In this exercise, the biaxial strain in the (0001) plane is varied until the minimum direct gap of WMoSe2S2 (P-6m2) lies within 0.030 eV of 0.678 eV. The minimum direct gap is calculated with PBE+D3(BJ) in GPAW. Runs can only be set up at the following settings: -3, -1.5, 0 and +1.5 %.

The search begins at +1.5 %, which gives 0.497 eV. Since the starting setting was an extreme one and its result came out too low, the search can only move in one direction. Trying -1.5 % gives 0.875 eV.

Drawing a straight line through the last two results gives an estimate of about +0.1 %. We run at 0 %, the nearest available setting, and get 0.673 eV. This result lies within the tolerance, and the search ends here.